### On the strain along [1-100] under uniaxial stress at which Sc2Ge2Te5 (P-3m1) attains a set density

For Sc2Ge2Te5 (P-3m1), the strain along [1-100] under uniaxial stress is varied until the density equals 5.334 g/cm³ within 0.004 g/cm³. All runs use rVV10 in the unnamed code. Runs can be performed at the following settings only: 0, +1, +2 and +3 %.

First, +2 % is tried, giving 5.359 g/cm³. The value so far is too high. Since stretching a crystal usually lowers its density, +3 % was run next. It gave 5.333 g/cm³. This result lies within the tolerance, so no further runs are needed. Total: two runs.